**Finding the pressure that gives Cs2O (R-3m) a chosen density**

We vary the pressure for Cs2O (R-3m). The goal is a density of 5.66 g/cm³, within 0.06 g/cm³. The calculations use PBEsol in Quantum ESPRESSO 7.5. Only a fixed set of settings is available. These are 0, 1.5, 3 and 4.5 GPa.

The first setting tried is 0 GPa. It yields 4.66 g/cm³. Our value is too low. It is known that pressure raises the density. This points to 1.5 GPa as the next setting. With 1.5 GPa, the value is 5.31 g/cm³. A linear estimate from the last two runs points to about 2.3 GPa. We take the nearest setting, 3 GPa. The result is 5.64 g/cm³. This value is close enough to the target. No further runs are needed.